**Crystals that contain silicon screened for a given minimum direct gap**

Among 12 crystals that contain silicon, we looked for a crystal with a minimum direct gap of 4.30 eV, within 0.20 eV. Each candidate was calculated separately with r2SCAN in Quantum ESPRESSO. The calculations started from crystal structures that had been relaxed with PBE.

The mean atomic mass of each candidate was already known and is listed below.

```
candidate              mean atomic mass (u)
TiSiO4 (P2)                            23.3
SiO2 (C222_1)                          20.0
ZrSiO4 (I-4m2)                         30.6
ZrSiC2 (P6_3mc)                        35.8
SiO2 (P3_121)                          20.0
TiSi5C6 (P3m1)                         21.7
MgSiN2 (I-42d)                         20.1
MgSiO3 (R3c)                           20.1
MgSiP2 (I-42d)                         28.6
ZrSiC2 (Cm)                            35.8
MoSi2 (P6_222)                         50.7
TiPtSi (half-Heusler)                  90.3
```

The choice of the next candidate followed earlier results for crystals that contain silicon, in which a higher mean atomic mass was mostly accompanied by a smaller minimum direct gap.

SiO2 (C222_1) was taken first, and its minimum direct gap came out at 6.10 eV. The result was above the target, and we moved to a higher mean atomic mass with ZrSiC2 (P6_3mc) (35.8 u), which gave 1.17 eV. A linear estimate from the last two results placed the target near a mean atomic mass of 25.8 u. The closest remaining candidate was TiSiO4 (23.3 u), which gave 4.23 eV. This was the crystal we had been looking for, and the search ended there.